The aim is to find which of 11 crystals that contain antimony has a minimum direct gap of 3.422 eV, within 0.100 eV, calculating one candidate at a time with MS2 in VASP. All structures come from an earlier relaxation with PBE+D3(BJ). The table gives the known mean atomic mass of every candidate.

\begin{tabular}{lrr}
\hline
candidate & structure & mean atomic mass (u) \\
\hline
SbSeBr & Pnma & 93.55 \\
Sb4TeSeS2I4 & Pm & 105.44 \\
TiSb2H2O6 & P-3m1 & 35.40 \\
AgSbH4O4 & P2/m & 29.77 \\
ZrSb2H2O6 & P-3m1 & 39.34 \\
HfSb2H2O6 & P-3m1 & 47.27 \\
BiSbTe2Se & Cm & 132.98 \\
ScSbTeSe2 & R3m & 90.45 \\
Sb2Te3 & Pnma & 125.26 \\
BiSbTeSe2 & R3m & 123.26 \\
SbAsTeSe2 & R3m & 96.44 \\
\hline
\end{tabular}

For crystals that contain antimony, earlier results indicate that minimum direct gap mostly falls where mean atomic mass is higher. The search uses this to pick candidates.

A first calculation on SbSeBr yields 1.684 eV. The value lies below the target. A candidate with a lower mean atomic mass is needed. ZrSb2H2O6, at 39.34 u, gives 3.589 eV. Next, HfSb2H2O6 is chosen, since its mean atomic mass of 47.27 u lies nearest to the 44.09 u given by a straight line through the last two results. It gives 3.374 eV. This crystal is the one that was looked for, and the search ends here.